# Selecting from crystals of space group C2 by band gap

The target is a band gap of 3.19 eV, within 0.10 eV. The candidates are 13 crystals of space group C2. Each run uses LDA in VASP 6.6.1 on one candidate.

For each candidate, the volume per atom is already known from previous calculations. The table collects these values.

| candidate | volume per atom (Å³) |
|---|---|
| V2CdHgO7 | 13.793 |
| SnSiO4 | 17.295 |
| Au4S3O3 | 16.240 |
| Si3Ge3N8 | 10.254 |
| Al3Ag5 | 15.640 |
| BiSbTe3 | 31.384 |
| In4SeS5 | 22.019 |
| W2MoSi5Ge | 13.404 |
| Si2CO6 | 10.052 |
| Zn2Si2Sb3As | 25.044 |
| Si3SnO8 | 14.357 |
| Mg8S3O5 | 15.475 |
| Ta2Nb2Bi3As | 20.723 |

Among crystals of space group C2, a larger volume per atom mostly goes with a smaller band gap. The search uses this to pick candidates.

V2CdHgO7 is calculated first. It gives 1.88 eV. The target is higher than this. A smaller volume per atom is needed. Si2CO6, with 10.052 Å³, yields 6.27 eV. The last two results define a straight line. It reaches the target at a volume per atom of about 12.677 Å³. W2MoSi5Ge is nearest among those left, at 13.404 Å³, and it gives 0.00 eV. A straight line through the last two results puts the target at a volume per atom of about 11.699 Å³. Among the remaining candidates, Si3Ge3N8 comes nearest, at 10.254 Å³. It gives 3.17 eV. The target of 3.19 eV is reached within the tolerance. This crystal is the answer, found after four runs.